Among 9 crystals that contain potassium, I'm looking for one whose maximum zone-centre phonon frequency without LO shift comes to 897.1 cm⁻¹, within 60.0 cm⁻¹. Method: LDA in Quantum ESPRESSO 7.5, one candidate per run. For reference, the mean atomic mass of each candidate, known beforehand:

| candidate | structure | mean atomic mass (u) |
|---|---|---|
| KGaF4 | I-4m2 | 30.80 |
| KHF2 | I4/mcm | 19.53 |
| KNaH2 | P4/mmm | 16.03 |
| K2TaNbO6 | Fm-3m | 44.80 |
| RbKIBr | R3m | 82.84 |
| K3NaS2 | Fd-3m | 34.07 |
| KYS2 | R-3m | 48.03 |
| KLi2BN2 | I4/mmm | 15.30 |
| K2S | antifluorite | 36.75 |

Among crystals that contain potassium, a higher mean atomic mass has mostly gone with a lower maximum zone-centre phonon frequency without LO shift in earlier results, so the search uses that as a guide.

1. I started with KHF2, which gives a maximum zone-centre phonon frequency without LO shift of 1885.5 cm⁻¹.
2. The result is above the target, so the next candidate should have a higher mean atomic mass. K2TaNbO6 has 44.80 u and comes out at 933.6 cm⁻¹.

So this crystal is the one, and no further candidates need checking.